Question: at which pressure does the volume per atom of LuNbO4 (P-4m2) reach 10.76 Å³, within 0.05 Å³? Calculations with PET-MAD-S 1.6 in UPET answer it. The accessible settings are limited to 0, 5, 10 and 20 GPa.

A first run at 0 GPa yields 11.03 Å³.

So far the value is too high, and pressure lowers the volume per atom. Hence the next run uses 10 GPa. Result: 10.51 Å³.

A linear estimate from the last two runs gives about 5.2 GPa. The next run uses the nearest setting, 5 GPa, and gives 10.75 Å³.

This lies within the tolerance of the target, so no further run is needed. Total: three runs.